Question: which of 10 crystals that contain tin has an effective hole mass of 1.373 mₑ, within 0.080 mₑ? We calculate the effective hole mass with PBE in GPAW 26.7.0, one candidate at a time. Structure relaxation was done separately, with PBEsol.

For every candidate, the band gap is available from earlier calculations. They are listed below.

```json
[
  {"candidate": "ZnCd3Sn2O8", "structure": "Pm", "band gap (eV)": 0.569},
  {"candidate": "SnSiO4", "structure": "P321", "band gap (eV)": 2.333},
  {"candidate": "TiSnSe4O12", "structure": "P-1", "band gap (eV)": 2.698},
  {"candidate": "SiGeSn2O8", "structure": "Immm", "band gap (eV)": 1.497},
  {"candidate": "ZnSnBr6", "structure": "R-3", "band gap (eV)": 0.796},
  {"candidate": "TiCd2SnO6", "structure": "R3", "band gap (eV)": 2.236},
  {"candidate": "CdHgSnSe2S2", "structure": "C2", "band gap (eV)": 0.883},
  {"candidate": "Si3Ge5Sn2", "structure": "C2", "band gap (eV)": 0.543},
  {"candidate": "SnO2", "structure": "P4_2/nmc", "band gap (eV)": 0.993},
  {"candidate": "Si4SnC5", "structure": "P3m1", "band gap (eV)": 0.601}
]
```

Earlier results on crystals that contain tin link the two properties. Where the band gap is larger, the effective hole mass is mostly larger as well, and this guides which candidate to try.

We start with TiSnSe4O12, which gives 2.346 mₑ. Above target. Next is SiGeSn2O8, with a smaller band gap of 1.497 eV. Result: 1.381 mₑ. This crystal meets the condition, and the search ends here.